# Searching crystals of space group P6/mmm that contain hydrogen for a chosen density

This search goes through 16 crystals of space group P6/mmm that contain hydrogen to find one whose density is 5.4 g/cm³, within 0.2 g/cm³. Candidates are run one at a time with PBE in the unnamed code.

Each candidate's mean atomic mass is known in advance. The values are:

| candidate | mean atomic mass (u) |
|---|---|
| SnH2 | 40.24 |
| CdH | 56.71 |
| Bi2H3 | 84.20 |
| ScH5 | 8.33 |
| NaCa2H2 | 21.03 |
| Cs2H3 | 53.77 |
| K2H5 | 11.89 |
| AlH3 | 7.50 |
| NaH | 12.00 |
| Zr3H | 68.67 |
| Sb2P3H | 56.24 |
| K2H | 26.40 |
| NaBe5H | 9.87 |
| GaH3 | 18.19 |
| InH3 | 29.46 |
| K3H | 29.58 |

In earlier results for crystals of space group P6/mmm that contain hydrogen, the density has mostly been higher where the mean atomic mass is higher, so the mean atomic mass serves as a guide for picking candidates. The search begins with SnH2, whose density is 3.1 g/cm³. The result is below the target. We move to a crystal with a higher mean atomic mass, Zr3H at 68.67 u, and obtain 5.5 g/cm³. The result for Zr3H, 5.5 g/cm³, lies within the tolerance, so we stop here. It took two runs to reach 5.4 g/cm³.